Search among crystals that contain titanium for a target density of states near the Fermi level

This section describes a search among 12 crystals that contain titanium for a density of states near the Fermi level of 1.40 states/eV per atom, with a tolerance of 0.04 states/eV per atom. Calculations are performed with revPBE in FLEUR, one candidate at a time. Relaxed structures from PBEsol served as input for the calculations reported here. Before the search, the mean atomic mass of each candidate is already available, as shown in the following table.

```
candidate	mean atomic mass (u)
TiNbIr4 (F-43m)	151.6
TiGa2Ag (P4/mmm)	73.8
Ti4AlGaC2 (P-6m2)	39.0
Ti3Ta3Al2 (R32)	92.6
Ca2TiTaO6 (I4/m)	40.5
Ti6CuIr (Pm-3)	67.9
ScTi3N4 (Cmmm)	30.6
TiH2 (fluorite)	16.6
TiTaMo (I4mm)	108.3
Ti3Al2W3 (R32)	93.6
Ti2CoNiPd2Si2 (Pm)	60.3
TiNbMo2 (Heusler)	83.2
```

In earlier results for crystals that contain titanium, the density of states near the Fermi level is mostly higher when the mean atomic mass is higher. The selection of candidates is based on this. For Ti2CoNiPd2Si2, the first candidate, the calculated density of states near the Fermi level is 0.67 states/eV per atom. This result is below the target, so a crystal with a higher mean atomic mass is taken next: TiTaMo, whose mean atomic mass is 108.3 u. It gives 1.40 states/eV per atom. This is within the tolerance around the target of 1.40 states/eV per atom, so this crystal is the one sought. The search is ended after two runs.